Share of Mg replaced by Cd needed for a given lattice parameter a in MgAg (CsCl type)

Calculations with PET-MAD-S 1.6, run in UPET, were used to find the share of Mg replaced by Cd that brings the lattice parameter a of MgAg (CsCl type) to 4.7332 Å, allowing a deviation of 0.0030 Å. For this question the available runs cover 0, 33.3, 66.7 and 100 % only.

Starting at 66.7 %, the calculation gives 4.7077 Å. The value lies below the target. With only one point it is unclear in which direction to move, so the next run is at 33.3 %. It gives 4.6844 Å. The value moved in the wrong direction, so the search turns around to 100 %, which yields 4.7347 Å. The result lies within the allowed deviation from the target, so the search ends after three runs.